At what biaxial strain in the (11-20) plane does the volume per atom of Zn3CdHgS5 (R3m) come to 20.75 Å³, to within 0.02 Å³? I looked for it with LDA, run in CP2K. Any run would have to use one of -2.25, -1.5, -0.75 and 0 %.

The first run, at -2.25 %, gives 20.46 Å³. Right now the value is too low. Since stretching a crystal usually gives it more volume, I moved to -1.5 %. The value there is 20.60 Å³. Drawing a straight line through the last two points puts the target near -0.70 %. The nearest setting I can use is -0.75 %. It gives 20.74 Å³. That is within the tolerance, so the search stops here.